## Films with (11-20) faces: a search on surface energy

Target: a surface energy of 1.3 J/m², within 0.1 J/m². The candidates are 9 films with (11-20) faces. We run r2SCAN calculations in the unnamed plane-wave code, one crystal after another.

For each candidate, the mean nearest-neighbour distance is known from earlier calculations. The table lists these values.

\begin{tabular}{lrrr}
\hline
candidate & crystal structure & film & mean nearest-neighbour distance (Å) \\
\hline
ScInSe2(11-20) & R3m & 7.6 Å & 2.6374 \\
AlGaBi2(11-20) & P3m1 & 8.9 Å & 2.7288 \\
HfTiCN(11-20) & R3m & 9.4 Å & 2.0867 \\
InP(11-20) & wurtzite & 8.4 Å & 2.5181 \\
Sr2Au2AsP(11-20) & P-6m2 & 11.0 Å & 2.6967 \\
Si3C(11-20) & R3m & 6.8 Å & 1.9742 \\
ZnCdSe2(11-20) & R3m & 10.3 Å & 2.4723 \\
SrAlGe(11-20) & P-6m2 & 8.6 Å & 2.7612 \\
Al5SbAs3P(11-20) & R3m & 8.1 Å & 2.4263 \\
\hline
\end{tabular}

For films with (11-20) faces, earlier results link mean nearest-neighbour distance and surface energy. As the mean nearest-neighbour distance rises, the surface energy usually falls. The choice follows that link.

First up is ZnCdSe2(11-20), with a surface energy of 0.3 J/m². The value falls short. HfTiCN(11-20) has a smaller mean nearest-neighbour distance, namely 2.0867 Å. We calculate it and get 3.4 J/m². A straight line through the last two points hits the target near a mean nearest-neighbour distance of 2.3479 Å. The best remaining match is Al5SbAs3P(11-20), at 2.4263 Å. Its result is 0.8 J/m². The mean nearest-neighbour distance range left open by the search is 2.0867 Å to 2.4263 Å. This range follows from the results so far and the rule used to pick candidates. There are no untried candidates inside it. The search therefore ends here, after three runs. Of the crystals tried, Al5SbAs3P(11-20) came closest with 0.8 J/m².